Among 9 crystals that contain zinc, one with a density of states near the Fermi level of 0.36 states/eV per atom, within 0.02 states/eV per atom, was sought. Each candidate was calculated in turn with PW91 in SIESTA. Relaxed structures were taken from prior PBE calculations.

Each candidate's mean atomic mass was known beforehand, as listed here.

| candidate | mean atomic mass (u) |
|---|---|
| ZnFeNiAg (Pmm2) | 71.95 |
| Zn3AlPt3Ge (Amm2) | 110.12 |
| MgZnFeNi (Pmm2) | 51.06 |
| Zn3AlPt3Si (Amm2) | 104.56 |
| Zn3AlInPt3 (Amm2) | 115.40 |
| ZnCdFeNi (Pmm2) | 73.08 |
| ZnCo3C (Pm-3m) | 50.84 |
| Zn2CuO3 (Imm2) | 40.38 |
| Zn3AlPt3Sn (Amm2) | 115.88 |

The choice of the next candidate was guided by earlier results for crystals that contain zinc: in these, a higher mean atomic mass was mostly found together with a lower density of states near the Fermi level. First, ZnCdFeNi was calculated, giving 0.60 states/eV per atom. Being too high, this pointed to a crystal with a higher mean atomic mass. The choice was Zn3AlPt3Ge, with 110.12 u, and it gave 0.35 states/eV per atom. This crystal met the target of 0.36 states/eV per atom and was therefore the one sought.